The 10 sheets that contain sulfur considered here are calculated one at a time with r2SCAN in GPAW, until one gives an electron affinity of 3.629 eV within 0.100 eV. The geometries were taken from an earlier relaxation with rev-vdW-DF2. The band gap of each candidate is known from earlier calculations and is listed below.

```
candidate          form  band gap (eV)
Ge2SeS         3 layers            1.3
GeSnS2     single layer            1.2
GeS            2 layers            1.7
GaSBr      single layer            1.8
CoSBr      single layer            0.3
Ge4Se3S    single layer            1.4
CrSBr      single layer            1.2
TiS2           4 layers            0.3
WS2        single layer            2.0
HfS2           2 layers            1.0
```

Within sheets that contain sulfur, earlier work shows that a smaller electron affinity is mostly found together with a larger band gap, and candidates are chosen accordingly.

1. The first calculation, for TiS2, yields 6.184 eV.
2. With the result above the target, GeS follows, having a band gap of 1.7 eV, which is larger. Its result is 3.438 eV.
3. The value lies below the target, so Ge4Se3S, whose band gap of 1.4 eV is smaller, is calculated next, giving 3.259 eV.
4. Against expectation, the result for Ge4Se3S is further off, and the band gap alone cannot be relied upon. With the result below the target, GeSnS2 follows, having a band gap of 1.2 eV, which is smaller. Its result is 3.773 eV.
5. The straight line through the two most recent results meets the target at a band gap of about 1.3 eV. Nearest of the rest is Ge2SeS, at 1.3 eV, with a result of 3.567 eV.

With the target of 3.629 eV met within the tolerance, the search ends here, after five runs, with this crystal.